Required biaxial strain in the (001) plane for a given volume per atom of NiSi (Pnma)

I want to know at what biaxial strain in the (001) plane the volume per atom of NiSi (Pnma) comes to 11.72 Å³, within 0.01 Å³, and I determine this from PBEsol calculations run in VASP. My runs are limited to -0.8, 0, +0.8 and +1.6 %.

A first calculation at 0 % yields 11.81 Å³. Status: the value is too high. From physics, stretching a crystal usually gives it more volume. I therefore ran -0.8 % next, which returned 11.71 Å³.

That meets the target within tolerance. I ended the search after two runs. For exactly 11.72 Å³, interpolation between the runs gives roughly -0.720 %.